## Selecting from crystals that contain aluminium by band gap

Which of 14 crystals that contain aluminium has a band gap within 0.100 eV of 1.827 eV? Candidates are calculated one by one with WC in PySCF. The calculations use geometries relaxed earlier with PBEsol. Each candidate's mean atomic mass is known beforehand and is given in the table below.

| candidate | structure | mean atomic mass (u) |
|---|---|---|
| Al2B2PN3 | P3m1 | 18.6 |
| Eu2Al3In | R-3m | 83.3 |
| AlInAsP | P3m1 | 61.9 |
| La2ScAlO6 | P4/mmm | 44.6 |
| LiAl3 | Cu3Au type | 22.0 |
| AlGaIn2As4 | P-42m | 78.3 |
| AlRu | CsCl type | 64.0 |
| Eu2ZnAl3 | R-3m | 75.0 |
| AlN | zinc blende | 20.5 |
| Al2Ga2InAs3P2 | Pm | 59.5 |
| LaYAl2O6 | R32 | 37.8 |
| TaAlSn2O6 | P4/mmm | 54.1 |
| Al4GaIn5As6P4 | Pm | 66.3 |
| GaAlN2 | P3m1 | 31.2 |

The candidates are crystals that contain aluminium. For such crystals that contain aluminium, earlier results link a higher mean atomic mass with a smaller band gap in most cases. The choice relies on this link. For the first candidate, Al2Ga2InAs3P2, the band gap comes out as 0.674 eV. The result is too low, so the next candidate has a lower mean atomic mass: La2ScAlO6, at 44.6 u. It gives 2.746 eV. Joining the two most recent results by a straight line indicates a mean atomic mass of about 51.2 u. Among those left, TaAlSn2O6 (54.1 u) lies nearest and gives 1.029 eV. Result of the search: no match. To meet the target of 1.827 eV, the wanted crystal should have a mean atomic mass between 44.6 u and 54.1 u, judging from the computed values and the rule used to choose candidates. No untried candidate lies in this range. The best result was 1.029 eV, for TaAlSn2O6.